Tuning the lattice parameter a of NaScO2 (R-3m) by pressure

At which pressure does the lattice parameter a of NaScO2 (R-3m) come to 3.091 Å? The tolerance is 0.003 Å. Runs are done with PBEsol in Quantum ESPRESSO 7.5. The choice is limited to 0, 2, 4 and 8 GPa. Runs at other settings are not possible.

The search starts at 0 GPa, which gives 3.142 Å. Current value: too high. Since pressure usually shortens the lattice parameters, the search moves toward 4 GPa. The run at 4 GPa gives 3.115 Å. The last two points on a straight line give about 7.6 GPa for the target. The run goes to 8 GPa, the nearest option, and gives 3.091 Å. The target was 3.091 Å. This result is within the tolerance. No further runs are needed.